Target: a mean nearest-neighbour distance of 2.4902 Å (tolerance 0.0004 Å) for Si5Ge4Sn3 (P3m1), to be reached by adjusting the biaxial strain in the (0001) plane. Method GFN1-xTB, code tblite 0.8.0. No settings other than -1.5, -1, -0.5 and 0 % can be run.

The first run, at -0.5 %, gives 2.4873 Å. The current value is too low. Since stretching a crystal usually moves its atoms apart, the next run uses 0 %, which gives 2.4901 Å. This is within the tolerance, and the search ends after two runs.